**The shear strain between [100] and [001] at which TaNb3N4 (C2) reaches a desired minimum direct gap**

This search asks which shear strain between [100] and [001] gives TaNb3N4 (C2) a minimum direct gap of 0.548 eV, to within 0.008 eV. Each step is a PBEsol calculation in VASP. Only the settings 0, +0.75, +1.5 and +2.25 % are available for calculation.

Starting at +2.25 %, we get 0.494 eV. The search starts at an extreme setting, and the value there is too low. That leaves only one direction to go. Setting +1.5 % comes next and yields 0.545 eV. That is within the tolerance, so the search stops here.